Target for ScGaIn2O6 (P-6m2): lattice parameter c of 12.293 Å, tolerance 0.010 Å. The setting varied is pressure. Calculations use PBE in VASP. We can compute at 0, 2, 4, 6 and 8 GPa, and at no setting in between.

First run at 0 GPa gives 12.418 Å.
Current result: too high. Because pressure usually shortens the lattice parameters, 4 GPa is the setting to try next. The run gives 12.299 Å.
This result is close enough to 12.293 Å, and the search ends.